Search over the biaxial strain in the (100) plane for a target in-plane stress of EuPd2Sn2 (P4/nmm)

This search looked for the biaxial strain in the (100) plane that gave EuPd2Sn2 (P4/nmm) an in-plane stress of −2.23 GPa, within 0.20 GPa. The in-plane stress was calculated with PBEsol, using VASP 6.6.1. For this question, the available settings were -1.5, -0.75, +0.75 and +1.5 %, and each run used one of these values.

The first setting tried was +0.75 %, and the result was 0.83 GPa. At this point the value was too high. From physics, more stretching needs more tensile stress. Following this, −1.5 % was run next and gave −2.19 GPa. This was within the tolerance of the target, so the search ended.